For CoPtO2 (R-3m) I wanted the thickness of a film with (11-20) faces at which the mean nearest-neighbour distance reaches 1.874 Å, within 0.001 Å. I searched for it with PBEsol calculations in Quantum ESPRESSO. The available settings are 4.2, 5.6, 7 and 8.4 Å. No runs are possible between or beyond these values.

I started at 7 Å, which gave 1.885 Å. The result lies above the target, but one run says nothing about the direction, so I added a run at 8.4 Å. That gave 1.889 Å. Wrong direction. On the other side, at 5.6 Å, I got 1.874 Å. So 5.6 Å is the setting I was looking for: it gives 1.874 Å. The search ended after three runs.